The search is among 12 crystals of three elements. The target is a density of 3.9 g/cm³, within 0.2 g/cm³. Calculations are made singly, with LDA in GPAW.

The mean atomic mass of each candidate is available beforehand. It is shown here.

| candidate | mean atomic mass (u) |
|---|---|
| SrCd3O4 (Pm-3m) | 61.1 |
| LuScO3 (P3m1) | 53.6 |
| Mg2TeS (R3m) | 52.1 |
| Si5Ge2Pb5 (P3m1) | 110.1 |
| HfPbS3 (Pnma) | 96.4 |
| FeRuTe4 (P2/m) | 111.2 |
| ZrAlCu2 (Heusler) | 61.3 |
| ZrVC2 (P4/mmm) | 41.5 |
| GaInSe2 (P3m1) | 85.6 |
| Si3Ge2C (P3m1) | 40.3 |
| WSiGe (Cmcm) | 94.9 |
| In4AsP3 (P-43m) | 78.4 |

The choice is guided by earlier results for crystals of three elements. In these, a higher mean atomic mass mostly went with a higher density.

A first calculation is made for In4AsP3. It gives 5.2 g/cm³. Too high a value is found. Next comes ZrAlCu2, whose mean atomic mass is lower, at 61.3 u. The result is 7.1 g/cm³. Against the rule of thumb, ZrAlCu2 led away from the target. Clearly, the mean atomic mass does not decide everything. Further candidates are tried. Since the value was too high, the next candidate needed a lower mean atomic mass. We took Si3Ge2C (40.3 u), which gave 3.9 g/cm³. The crystal sought has therefore been found.